Target effective hole mass search in crystals that contain selenium

Using SIESTA 5.4.2 with PBEsol+D3, candidates from 12 crystals that contain selenium are calculated one by one until one has an effective hole mass of 0.246 mₑ within 0.020 mₑ.

Known values of the band gap, from earlier calculations, for each candidate:

| candidate | structure | band gap (eV) |
|---|---|---|
| Mg5Te4Se | I-4 | 2.5 |
| In3Se2S | Cm | 0.4 |
| Mg3Cd4Te6Se | Cm | 1.4 |
| SrMgSe2 | R-3m | 2.4 |
| Mg2HgSe2S | I-4m2 | 1.3 |
| Zn2HgTe2Se | I-4m2 | 0.4 |
| Zn4TeSe3 | P-43m | 1.2 |
| GaAg2BTeSe3 | P1 | 1.0 |
| Cd5Te4Se | I-4 | 0.8 |
| MgSe | zinc blende | 2.7 |
| Ga2In2Se3S | P3m1 | 0.4 |
| Mg5ZnSe6 | Cmmm | 0.9 |

Earlier results for crystals that contain selenium show that those with a larger band gap mostly have a larger effective hole mass. This guides the choice.

1. First up: Mg5Te4Se, with an effective hole mass of 0.450 mₑ.
2. Above target, so the search moves to a smaller band gap: Mg2HgSe2S at 1.3 eV gives 0.365 mₑ.
3. That is too high, so a crystal with a smaller band gap is next: Cd5Te4Se, whose band gap is 0.8 eV. It gives 0.157 mₑ.
4. Drawing a straight line through the last two points suggests a band gap of roughly 1.0 eV, so GaAg2BTeSe3 (1.0 eV) is next. It gives 0.241 mₑ.

This is the crystal that was looked for. It meets 0.246 mₑ, and the search needed four runs.